Finding a crystal with a chosen formation energy among crystals that contain hafnium

We have 9 crystals that contain hafnium and want one with a formation energy of -1.380 eV/atom, give or take 0.040 eV/atom. The formation energy is calculated with r2SCAN+SOC, using the unnamed plane-wave code, for one crystal at a time.

From earlier calculations we already know the volume per atom of every candidate. These values are collected in the following table.

| candidate | structure | volume per atom (Å³) |
|---|---|---|
| Hf2GaC | P6_3/mmc | 16.150 |
| Hf3TaC4 | Pm-3m | 12.052 |
| ZrHf3N4 | I4/mmm | 11.693 |
| Hf2TiC3 | I4/mmm | 11.762 |
| Hf3C2N | P-3m1 | 12.198 |
| Hf2WC3 | I4/mmm | 11.628 |
| HfTaMo4 | Cmmm | 16.736 |
| ZrHf2TaN4 | P3m1 | 11.412 |
| HfTaSi | Fmmm | 17.027 |

Among crystals that contain hafnium, a larger volume per atom has mostly gone with a higher formation energy in earlier results. This tells us where to look first.

1. We begin with ZrHf3N4, which gives -1.892 eV/atom.
2. Since we are below the target, we move to a larger volume per atom. The candidate is Hf3TaC4 (12.052 Å³), and it gives -1.059 eV/atom.
3. The result is above the target, so the next candidate should have a smaller volume per atom. We take Hf2TiC3, whose volume per atom is 11.762 Å³, and get -1.060 eV/atom.

After three runs, the search ends without a match. The results so far, together with the rule that guided the search, place the wanted crystal at a volume per atom between 11.693 Å³ and 11.762 Å³, but none of the untried candidates falls in that range. The closest result was that of Hf2TiC3, at -1.060 eV/atom.